Looking through crystals that contain indium for a crystal with a given minimum direct gap

The task is to find, among 10 crystals that contain indium, a crystal with a minimum direct gap of 1.555 eV, within 0.060 eV. Each candidate is calculated in turn with PBEsol in GPAW. The crystal structures were relaxed beforehand with PBE. The candidates and their mean atomic mass, which is known in advance, are as follows.

| candidate | mean atomic mass (u) |
|---|---|
| Al2InP3 (R3) | 43.62 |
| InHF2 (P4/mmm) | 38.46 |
| Al2InAs3 (P3m1) | 65.59 |
| AlGa2InO6 (P-3m1) | 37.72 |
| GaInS3 (R-3) | 56.14 |
| Sc2InN3 (C2/m) | 41.13 |
| AlIn3P4 (Amm2) | 61.92 |
| AlGaInAs3 (Imm2) | 72.72 |
| AlInAsP (P-4m2) | 61.92 |
| MgZnIn4O8 (F-43m) | 48.35 |

For crystals that contain indium, earlier results suggest a simple guide: a higher mean atomic mass usually comes with a smaller minimum direct gap.

The search begins with Sc2InN3, which gives 1.133 eV.

That is too low, so the next candidate should have a lower mean atomic mass: AlGa2InO6, with 37.72 u. It gives 1.950 eV.

From a straight line through the last two points, the target should sit at a mean atomic mass of about 39.37 u. InHF2, at 38.46 u, is the closest one left and gives 1.873 eV.

After three runs, the search ends without a match. Judging by the results so far and the rule that guided the search, the crystal we want should have a mean atomic mass between 38.46 u and 41.13 u, but none of the untried candidates falls in that range. The closest result came from InHF2, at 1.873 eV.